The question is which biaxial strain in the (010) plane brings the minimum direct gap of Ba2YGaS5 (Cmc2_1) to 1.614 eV, within 0.006 eV. It is answered with PBEsol in Quantum ESPRESSO 7.5. Values are available at -1.5, -1, -0.5 and 0 %. Other settings have no entries.

First run: at −1.5 %, 1.670 eV.
The first result, from an end setting, was too high. Settings on one side are all that is left. We try −0.5 % next. The result is 1.613 eV.
That is within the tolerance. In total the search took two runs.
The runs can be interpolated. This puts exactly 1.614 eV at about −0.518 %.